Finding the number of layers at which Ga2TeSe (P3m1) reaches a target band gap

For Ga2TeSe (P3m1), we look for the number of layers that gives a band gap of 0.81 eV within 0.03 eV. Each run is a calculation with revPBE+D3(BJ) in SIESTA. All structures were first relaxed with PBE+D3(BJ), and the calculations were then performed on them. Only the settings 1, 2, 3 and 4 layers can be used in the calculations.

The run at 3 layers serves as a starting point and gives 0.95 eV. This is too high. Since a single run does not show in which direction to proceed, a second run is made at 2 layers. It gives 1.18 eV. Since the previous step led away from the target, the next calculation is made at 4 layers, with the result 0.81 eV. This agrees with the target of 0.81 eV within the tolerance, which concludes the search after three runs.